I searched for the biaxial strain in the (100) plane at which the density of GaAlP2 (P-4m2) comes to 3.354 g/cm³, with a tolerance of 0.005 g/cm³, running PBEsol in VASP 6.6.1. My runs are limited to -2.4, -1.6, -0.8 and 0 %, with nothing in between.

I started at 0 % and got 3.246 g/cm³. So far the value is too low. We know that stretching a crystal usually lowers its density, so the next setting I tried was −1.6 %. It gave 3.318 g/cm³. The straight line through the last two results hits the target around −2.40 %. The closest setting is −2.4 %, and that gives 3.354 g/cm³. This is close enough to 3.354 g/cm³, so no further runs were needed.